For Sb4Te3S3 (C2/m), which strain along [001] under uniaxial stress gives a density of 5.88 g/cm³, to within 0.01 g/cm³? Calculations with LDA, run in VASP, will tell us. Calculations are possible at -1.6, -0.8, 0, +0.8 and +1.6 %, but not at any setting in between.

Starting at 0 %, we obtain 5.94 g/cm³. The current value is too high, and stretching a crystal usually lowers its density. This points towards +0.8 %, where the result is 5.91 g/cm³. A straight line through the last two runs reaches the target at about +1.60 %. The nearest available setting is +1.6 %, which gives 5.88 g/cm³. This is within the tolerance, so the search stops here.